## Which of the silicon-doped crystals that contain oxygen has the target substitution energy?

Among 11 silicon-doped crystals that contain oxygen, we want one whose substitution energy comes to -1.3 eV, within 0.3 eV. Calculations run one candidate at a time with r2SCAN in the unnamed plane-wave code.

Below is the change in volume per atom of each candidate, as found in earlier calculations.

| candidate | crystal structure | defect | change in volume (%) |
|---|---|---|---|
| KNa2AsO4 | I-42m | Si-doped, cell of 32 atoms | -0.49 |
| Ba6Bi3O2 | I4/mmm | Si-doped, cell of 33 atoms | -1.08 |
| In2Ge2O7 | C2/m | Si-doped, cell of 33 atoms | -1.56 |
| Ga4CdO7 | C2/c | Si-doped, cell of 24 atoms | -0.14 |
| RuO2 | P4_2/mnm | Si-doped, cell of 24 atoms | 5.08 |
| Mg2TiGeO6 | R3 | Si-doped, cell of 40 atoms | -1.23 |
| MgAlInO4 | R3m | Si-doped, cell of 28 atoms | 1.18 |
| SrTiO3 | I4/mcm | Si-doped, cell of 40 atoms | 5.56 |
| Sc2AlGaO6 | R3 | Si-doped, cell of 40 atoms | -0.99 |
| Al3GaO6 | R3 | Si-doped, cell of 40 atoms | 0.44 |
| PbTiO3 | P4mm | Si-doped, cell of 40 atoms | 0.92 |

Past results for silicon-doped crystals that contain oxygen point the way: a larger change in volume per atom has mostly come with a higher substitution energy, and the choice follows from that. We start with Si-doped KNa2AsO4, which gives a substitution energy of -1.8 eV. That is too low, so a crystal with a larger change in volume per atom is next: Si-doped Ga4CdO7, whose change in volume per atom is -0.14 %. It gives -1.3 eV. This is the crystal we were looking for, so the search stops here.